Here is the search for an effective hole mass of 1.739 mₑ, within 0.030 mₑ, among 11 crystals that contain lithium. The effective hole mass was calculated for one candidate at a time, with PBE in Elk 10.4.9. These calculations start from structures relaxed earlier with PBEsol.

For each candidate, the minimum direct gap is known from earlier work, and I've listed it below.

| candidate | structure | minimum direct gap (eV) |
|---|---|---|
| Li2Te | antifluorite | 3.27 |
| Li3P | Fm-3m | 3.44 |
| BaLi2Se2 | I4/mmm | 1.64 |
| Li3P | P6_3/mmc | 2.13 |
| LiAlO2 | R-3m | 6.59 |
| Li3Sb | Fm-3m | 2.47 |
| Li2S | antifluorite | 4.38 |
| LiCl | rock salt | 6.55 |
| LiSbS2 | P-3m1 | 1.15 |
| Li2ZrN2 | P-3m1 | 2.41 |
| LiI | rock salt | 4.50 |

Earlier results for crystals that contain lithium show that those with a larger minimum direct gap mostly have a larger effective hole mass, and I used that to guide the choice. Li2ZrN2 was calculated first and gave an effective hole mass of 0.502 mₑ. The value falls short, which calls for a larger minimum direct gap. LiCl, with 6.55 eV, gave 1.147 mₑ. With the result too low, I turned to LiAlO2, which has a larger minimum direct gap (6.59 eV), and obtained 1.760 mₑ. So this is the crystal in question, and the search ended after three runs.